Search among crystals that contain magnesium for a specified Debye temperature

This entry records the search for a crystal, among 11 crystals that contain magnesium, with a Debye temperature of 577 K, within 10 K. The Debye temperature is calculated with PBE in the unnamed code, one candidate at a time. The following table lists the candidates together with their mean atomic mass, which is already known.

```
candidate   structure  mean atomic mass (u)
MgTiO3            R-3                  24.0
MgGeN2           P3m1                  31.2
BaMg4Si3       P4/mmm                  39.9
Mg2SnO4          Imma                  33.0
MgZnSnO4         Imma                  38.9
MgSiN2           P3m1                  20.1
Mg2TiGeO6          R3                  26.5
MgZr4ZnO10       Amm2                  38.4
MgAg2SiS4      Pmn2_1                  49.5
MgHfAl2O6      P4/mmm                  35.3
Mg2ZrTiS6          R3                  38.0
```

The search is guided by earlier results for crystals that contain magnesium: in these, a higher mean atomic mass is mostly accompanied by a lower Debye temperature.

1. MgZnSnO4 is taken as the starting candidate, and its Debye temperature is found to be 470 K.
2. Too low. The search turns to Mg2SnO4, whose mean atomic mass of 33.0 u is lower, and finds 556 K.
3. A linear estimate from the two most recent results places the target near a mean atomic mass of 31.6 u. The closest remaining candidate is MgGeN2 (31.2 u), which yields 584 K.

This is close enough to the target of 577 K, and the search concludes with this crystal after three runs.